# Selecting a crystal with a target electronic permittivity from crystals of space group Cmc2_1 that contain oxygen

Calculations with PBEsol in VASP are used to search 12 crystals of space group Cmc2_1 that contain oxygen for one whose electronic permittivity comes to 4.82, allowing a deviation of 0.10, with one candidate calculated at a time. Previous calculations supply the band gap of all candidates considered here, which are listed in the following table.

| candidate | band gap (eV) |
|---|---|
| Li2PNO2 | 5.730 |
| B2O3 | 8.369 |
| Si2N2O | 4.942 |
| Cu2SiO3 | 1.334 |
| Na2SiO3 | 3.888 |
| K2SiO3 | 3.853 |
| Li2SnO3 | 2.082 |
| Al2O3 | 4.162 |
| Li2GeO3 | 3.669 |
| Li2SiO3 | 5.154 |
| Si2P2O | 1.252 |
| Ti2N2O | 2.098 |

Previous results for crystals of space group Cmc2_1 that contain oxygen suggest an opposing trend: where the band gap is larger, the electronic permittivity is mostly lower, and the search draws on this.

For the first candidate, Li2GeO3, the result is 3.06.

Because the value is below the target, Cu2SiO3 is tried next, since its band gap of 1.334 eV is smaller. It returns 4.78.

With this result, the crystal in question is identified as the one that was sought, after two runs in total.